Search over pressure for a chosen Fermi velocity of SnSb (P6/mmm)

The task is to find the pressure at which SnSb (P6/mmm) has a Fermi velocity of 13.19 ×10⁵ m/s, to within 0.04 ×10⁵ m/s. I use PBEsol+D3(BJ)+SOC in GPAW for the runs. The geometries come from a prior relaxation carried out with r2SCAN. Only the following settings can be used for a run: 0, 1.5, 3 and 6 GPa.

Starting at 0 GPa, I get 12.94 ×10⁵ m/s. Because the first run, at the end of the range, gave a value that was too low, I could only move in one direction. I chose 3 GPa and obtained 13.35 ×10⁵ m/s.

A linear estimate from the last two runs puts the target near 1.8 GPa, so I run at 1.5 GPa, the closest setting available. It gives 13.16 ×10⁵ m/s. With that, the target is met and no further runs are needed.